This memo tracks a search through 11 crystals with the rock-salt structure for a maximum zone-centre phonon frequency without LO shift of 185 cm⁻¹, within 20 cm⁻¹. Each candidate is run separately with rSCAN in GPAW. Here is the mean nearest-neighbour distance of each candidate, taken from earlier calculations:

| candidate | mean nearest-neighbour distance (Å) |
|---|---|
| PbS | 2.9828 |
| TaC | 2.2288 |
| AlAs | 2.6291 |
| SrSe | 3.1342 |
| PbSe | 3.0875 |
| RbBr | 3.4579 |
| TiC | 2.1617 |
| InAs | 2.8394 |
| GaAs | 2.6642 |
| SrS | 3.0178 |
| SrTe | 3.3504 |

Earlier results for crystals with the rock-salt structure show that a larger mean nearest-neighbour distance mostly goes with a lower maximum zone-centre phonon frequency without LO shift. We use that to guide the choice.

1. Starting with PbSe, we get a maximum zone-centre phonon frequency without LO shift of 28 cm⁻¹.
2. Since the value is too low, we try GaAs, which has a smaller mean nearest-neighbour distance of 2.6642 Å. Result: 110 cm⁻¹.
3. The straight line through the two most recent results hits the target at about 2.2770 Å in mean nearest-neighbour distance. Nearest remaining is TaC, at 2.2288 Å, giving 547 cm⁻¹.
4. A straight line through the last two results puts the target at a mean nearest-neighbour distance of about 2.5895 Å. Of the crystals left, AlAs comes nearest, at 2.6291 Å, and it gives 173 cm⁻¹.

That matches the target of 185 cm⁻¹, and the search ends with this crystal.